Volume per atom of Cd2SeS (P3m1) as a function of biaxial strain in the (0001) plane

Exercise: at which biaxial strain in the (0001) plane does the volume per atom of Cd2SeS (P3m1) reach 25.97 Å³, within 0.03 Å³? We answer this with PBEsol calculations in GPAW. Consider only -1, -0.5, 0, +0.5 and +1 %, since runs at any other setting are not possible here.

At 0 %, the calculation yields 26.26 Å³.

The value so far is too high. Since stretching a crystal usually gives it more volume, the next setting is -1 %. It gives 25.97 Å³. The value is accepted. In total, two runs were made.